**Screening crystals of three elements by band gap**

Which of 11 crystals of three elements reaches a band gap of 2.869 eV, within 0.100 eV? We answer this with r2SCAN in VASP, calculating one candidate at a time. The calculations start from structures already relaxed with PBEsol.

Each candidate comes with a known mean atomic mass, listed below.

```
candidate,structure,mean atomic mass (u)
Mg4GeBr4,P-43m,54.39
Cs4PCl,P-6m2,99.68
NiPt2Si6,Immm,68.60
TlAsI4,Cmmm,131.15
Zn2TeSe,P3m1,84.33
HfCrC,P3m1,80.83
Zn3CdO4,P3m1,46.57
Be4CdSe5,I-4m2,54.33
Ti2CuIr,P4/mmm,87.88
CoPtB,Fmmm,88.27
SiGeO4,I4_1/amd,27.45
```

In earlier results, crystals of three elements whose mean atomic mass is higher mostly show a band gap that is smaller. The choice of candidates relies on this.

Ti2CuIr comes first and gives a band gap of 0.000 eV. The result falls short of the target. We pick SiGeO4, with a lower mean atomic mass of 27.45 u, and obtain 2.858 eV. With this result inside the tolerance, the search is complete.